Tuning the mean nearest-neighbour distance of WMoSeS3 (P3m1) through the biaxial strain in the (0001) plane

In this section I look for the biaxial strain in the (0001) plane that brings the mean nearest-neighbour distance of WMoSeS3 (P3m1) to 2.430 Å, within 0.001 Å, with calculations done in UPET 0.3.1 at the PET-OMat-S+D3(BJ) level. Only the settings -1.6, -0.8, 0, +0.8 and +1.6 % were available for the runs.

The search begins at 0 %, where the result is 2.425 Å. It is known that stretching a crystal usually moves its atoms apart. As the current value was too low, this pointed towards +0.8 %, and that run returned 2.430 Å. This meets the target of 2.430 Å within the tolerance, which brought the search to an end.